# Determination of the biaxial strain in the (001) plane at which WP2 (Cmc2_1) attains a prescribed strain normal to the plane

The task is to find the biaxial strain in the (001) plane at which the strain normal to the plane of WP2 (Cmc2_1) reaches −0.82 %, within 0.10 %. This is answered by calculations with HISS in the unnamed code. Runs are possible at -2, -1, +1 and +2 %, and at no intermediate or other setting.

Starting at −1 %, the calculation gives 0.64 %. The current value is too high. It is known that a crystal that is stretched in a plane usually gets thinner across it, so the search continues with +2 %, which yields −1.19 %.

The straight line through the two most recent results meets the target at roughly +1.4 %. At +1 %, the nearest setting available, the result is −0.61 %. Since +1 % and +2 % are adjacent settings whose results enclose the target of −0.82 %, and neither lies within the tolerance, no suitable setting exists. The best available is +1 %, giving −0.61 %. A linear estimate between the two results puts the target at about +1.4 %.